To find the strain along a shortest lattice vector under uniaxial stress at which As2Se3 (single layer) has a band gap of 1.269 eV (within 0.020 eV), calculations were run with GLLB-SC using GPAW. Structural relaxation was done beforehand with LDA, and the values here were calculated on those structures. The data set contains runs for -2.4, -1.2, 0, +1.2 and +2.4 %, and for no other settings.

A first run is made at +2.4 %. It gives 1.175 eV. The first run used a setting at one end of the available range, and its value came out too low. Only settings on one side of it remain, so the next run uses 0 %. It gives 1.373 eV.

A linear estimate from the last two runs gives about +1.3 %. The next run is therefore at +1.2 %, the nearest available setting, and the result is 1.280 eV. Since this falls within the tolerance, the search is complete.